The question is which pressure brings the density of BaHfInSi2 (Cmmm) to 6.839 g/cm³, within 0.008 g/cm³. Runs with PET-MAD-S 1.6 in UPET are used to find it. Runs could be carried out at 0, 0.5, 1 and 1.5 GPa and at no other setting.

The search begins at 0 GPa, which gives 6.722 g/cm³.

It is known that pressure raises the density. With the current value too low, this fixes the side on which the next setting lies. The run at 0.5 GPa gave 6.779 g/cm³.

The last two runs suggest, by a linear estimate, a setting of about 1.03 GPa. The closest available one is 1 GPa. It gives 6.834 g/cm³.

With this result, the target of 6.839 g/cm³ is met within the tolerance. The search is complete.

The complete set of runs is given below in the order of execution.

| pressure (GPa) | density (g/cm³) |
|---|---|
| 0 | 6.722 |
| 0.5 | 6.779 |
| 1 | 6.834 |